Question: which of 12 crystals that contain aluminium reaches a band gap of 0.852 eV, within 0.090 eV? Candidates are taken one by one and calculated with WC in ABINIT 10.8.3. Before these calculations, the structures had been relaxed with PBEsol. The table below gives the known mean atomic mass of each candidate.

| candidate | structure | mean atomic mass (u) |
|---|---|---|
| AlGaAsP | Pmm2 | 50.7 |
| NbAlCo2 | P4/mmm | 59.4 |
| AlCdSbS4 | I-4 | 55.6 |
| AlPO4 | P3_121 | 20.3 |
| YScAlN3 | P3m1 | 33.8 |
| AlAg | WC type | 67.4 |
| Al4C3 | R-3m | 20.6 |
| Al3Ga3As2PN3 | P31m | 42.7 |
| AlAgSeS | I2_12_12_1 | 61.5 |
| InAlSb2 | P-4m2 | 96.3 |
| TaAlCo2 | P4/mmm | 81.4 |
| AlInO3 | R3m | 38.0 |

The choice is guided by a trend seen earlier for crystals that contain aluminium. Those with a higher mean atomic mass mostly show a smaller band gap. The search begins with AlAg, whose band gap is 0.000 eV. The result is too low. We move to a crystal with a lower mean atomic mass, AlCdSbS4 (55.6 u), which gives 0.852 eV. This crystal is the one that was looked for, so the search stops here.